The thickness of a film with (11-20) faces is adjusted until the ionisation energy of Al2PN (P3m1) lies within 0.02 eV of 5.03 eV. Each run uses PBE as implemented in Quantum ESPRESSO. The search is restricted to 5.2, 7, 8.7 and 10.5 Å, since runs are possible at these settings alone.

A first calculation is made at 8.7 Å. It yields 5.07 eV. The value exceeds the target. A second setting, 7 Å, is tried to see how the result responds. It gives 5.32 eV. The search must go the other way. The run at 10.5 Å gives 5.02 eV. This value is within the tolerance. The search ends after three runs.